I want the strain along [001] under uniaxial stress at which the minimum direct gap of TiSi3O8 (P-4m2) reaches 4.238 eV, within 0.005 eV. I calculate it with PBEsol+D3(BJ)-ATM in the unnamed code. Structural relaxation was done separately, with r2SCAN. My choice is limited to -1, 0, +1 and +2 %.

First run, at 0 %: 4.307 eV.

The result is too high. With only one point I do not know which way to move, so I run +2 %: 4.235 eV.

This is close enough to 4.238 eV. The search ends after two runs.

Interpolating between runs, I expect exactly 4.238 eV at about +1.92 %.